The task is to find the pressure at which the density of Tc (hcp) reaches 11.692 g/cm³, within 0.030 g/cm³. We answer this with SCAN calculations in VASP. Calculations are limited to this set: 0, 5, 10 and 20 GPa.

The first run, at 0 GPa, gives 11.543 g/cm³.

It helps to remember that pressure raises the density. Our value is too low, so 10 GPa is the next setting on the right side, and it gives 11.870 g/cm³.

A straight line through the last two runs reaches the target at about 4.6 GPa. The nearest setting available is 5 GPa, which gives 11.710 g/cm³.

This value is close enough to the target, and we stop after three runs.